The biaxial strain in the (0001) plane at which Pt2SbAs (P-6m2) reaches a target volume per atom

The question was at which biaxial strain in the (0001) plane the volume per atom of Pt2SbAs (P-6m2) comes to 19.61 Å³, within 0.04 Å³. We answered it with SevenNet-0 calculations in SevenNet. No setting other than -2, -1, 0, +1 and +2 % is accessible to the calculations.

The first run, at 0 %, gave 19.89 Å³.

So far the result is too high. It is known that stretching a crystal usually gives it more volume. The search therefore moves to -2 %. There the value is 19.61 Å³.

This lies within the tolerance of the target value. No further runs are needed.